Looking for the biaxial strain in the (001) plane that puts the density of K2Te (antifluorite) at 2.64 g/cm³ to within 0.01 g/cm³, using SevenNet-l3i5+D3(BJ) calculations in SevenNet. The available settings are limited to -2, -1, 0, +1 and +2 %, and the answer must be sought among these.

The first run, at 0 %, gives 2.61 g/cm³. With the value too low and knowing that stretching a crystal usually lowers its density, we step over to -1 %. That run gives 2.64 g/cm³. This falls within the tolerance of the target, and the search ends after two runs.